Goal: find the strain along [1-100] under uniaxial stress that gives Ba3Si6N2O12 (P-3) a volume per atom of 13.701 Å³, to within 0.010 Å³. Method: PET-MAD-S 1.6 in UPET 0.3.1. The available settings are -2, -1, 0, +1 and +2 %. No other values can be run.

We start at 0 %. The result is 13.783 Å³. The current result is too high. We know that stretching a crystal usually gives it more volume. So we move to -1 %. The result there is 13.722 Å³. The value moved the right way. It is still short of the target. At -2 %, further on, it is 13.666 Å³. The neighbours -2 % and -1 % enclose the target of 13.701 Å³. Still, neither result is within the tolerance. The best available setting is -1 %, with 13.722 Å³. A linear estimate places the target at roughly -1.4 %.